A search over the biaxial strain in the (010) plane for a chosen in-plane stress of GePbPBr (Pmn2_1)

For GePbPBr (Pmn2_1), the goal is an in-plane stress of 0.894 GPa within 0.200 GPa, and rev-vdW-DF2 calculations in Quantum ESPRESSO are used to find the biaxial strain in the (010) plane that achieves it. Runs were possible at -2, -1, +1 and +2 % and at no other settings, which limits the question to these points.

We begin at -1 %, which yields -0.780 GPa.

The value so far was too low. Because more stretching needs more tensile stress, the next run used +2 %, which gave 1.411 GPa.

A linear estimate from the last two runs points to about +1.3 %, so we run at +1 %, the closest available setting, and obtain 0.762 GPa.

This lies within the tolerance, so the search ends here.

For reference, the runs discussed so far are gathered below in the sequence in which they were performed.

```
strain (%),in-plane stress (GPa)
-1,-0.780
2,1.411
1,0.762
```